Lattice parameter a of CaO (rock salt) as a function of share of Ca replaced by Mg

This section determines, by PBE calculations in VASP 6.6.1, the share of Ca replaced by Mg for which the lattice parameter a of CaO (rock salt) is 4.46 Å, within 0.03 Å. The setting can take only the values 0, 25, 50, 75 and 100 %, and no others are available for calculation.

The first run, at 25 %, gives 4.73 Å. Since the value is too high and its dependence on the setting is not yet known, a further run is made at 0 %. It gives 4.84 Å.

Drawing a straight line through the two latest results gives about 86 % for the target. The run is made at 75 %, the nearest available setting, and yields 4.44 Å. As this is within the tolerance of the target value, no further runs were made. The search required three runs.